Using PET-OMat-S in UPET, we search for the strain along [001] under uniaxial stress at which the volume per atom of SiGe2Sn3N8 (C2/m) equals 11.651 Å³ within 0.010 Å³. You can only run the calculation at the following settings: -1, 0, +1 and +2 %.

Starting at 0 %, we obtain 11.581 Å³.

We move to +2 %, since the value so far is too low and stretching a crystal usually gives it more volume. This run gives 11.711 Å³.

The linear estimate from the last two runs is about +1.1 %. Of the available settings, +1 % is nearest. It gives 11.645 Å³.

This lies within the tolerance of the target, so no further runs are needed.